## Finding the biaxial strain in the (0001) plane at which Hg2Sb2Te5 (P-3m1) reaches a given strain normal to the plane

In this exercise, the biaxial strain in the (0001) plane is varied until the strain normal to the plane of Hg2Sb2Te5 (P-3m1) equals 1.3 % within 0.3 %. The values are calculated with PBE+D3(BJ) using VASP 6.6.1. Only the settings -2, -1, +1 and +2 % may be used for runs. Intermediate values are not accessible.

A first calculation at +2 % gives a value of -2.7 %. As the value found so far is too low and a crystal that is stretched in a plane usually gets thinner across it, the search continues with -1 %. The result at this setting is 1.3 %. The result therefore meets the target within the tolerance. In total, two runs were needed.